What strain along [010] under uniaxial stress gives ZrHfTi2O8 (Pm) the band gap we are after

At what strain along [010] under uniaxial stress does the band gap of ZrHfTi2O8 (Pm) reach 2.839 eV, to within 0.010 eV? Calculations with PBEsol in SIESTA answer the question. Any answer has to come from a short list, since runs are available at -0.75, 0, +0.75 and +1.5 % and nowhere in between.

At 0 %, the starting point, the result is 2.753 eV.
The value falls short of the target. With only one point, the direction is not yet clear, so we try +1.5 % next, which yields 2.578 eV.
A straight line through the last two runs reaches the target at about -0.74 %. The nearest available setting is -0.75 %, which gives 2.845 eV.
That lies within the tolerance, and no further runs are needed.